The aim is to find the biaxial strain in the (001) plane at which the band gap of Ga2AsP (Pmn2_1) reaches 0.96 eV, within 0.01 eV. This is determined by calculations with PBEsol in VASP. Runs can be carried out at -1, 0, +1 and +2 % and at no other settings.

Starting at 0 % gave 1.04 eV. As the result lies above the target and the trend is not yet known, a second point was calculated at −1 %, with the result 1.08 eV. From a straight line through the last two points, the target is expected at approximately +2.0 %, so the nearest available setting, +2 %, was used next, giving 0.81 eV. With the target between the values at 0 % and +2 %, an intermediate setting of +1 % was chosen. This yielded 0.96 eV. The target of 0.96 eV is thereby met within the tolerance, and the search was stopped.